Which of 10 crystals of space group P6_3/mmc has a formation energy of -0.43 eV/atom, within 0.10 eV/atom? The formation energy is calculated with PBE+U in VASP, one candidate at a time.

Each candidate's mean atomic mass is known beforehand and listed below.

```
candidate    mean atomic mass (u)
Gd9Nb4As                   132.99
Ba3Eu3Bi2C2                130.99
LiCo2AgO4                   37.08
K3NiSi2O7                   26.47
Mn2AlGaO5                   31.84
Mg4InFeO7                   29.22
Mg4GaFeO7                   25.75
CsK2Ni2F9                   35.68
CsK2V2F9                    34.57
Mg4AlFeO7                   22.46
```

Earlier results for crystals of space group P6_3/mmc show that a higher mean atomic mass mostly goes with a higher formation energy. This guides the choice among the candidates.

Starting with Mg4AlFeO7 gives -2.82 eV/atom.

To bring the value up, Ba3Eu3Bi2C2 with a higher mean atomic mass (130.99 u) is calculated next: -0.19 eV/atom.

Too high, hence a lower mean atomic mass. LiCo2AgO4, at 37.08 u, gives -1.30 eV/atom.

Search ended without a match after three runs. From the results and the search rule, the wanted crystal should have a mean atomic mass between 37.08 u and 130.99 u, but no untried candidate falls in that range. Closest result: Ba3Eu3Bi2C2, at -0.19 eV/atom.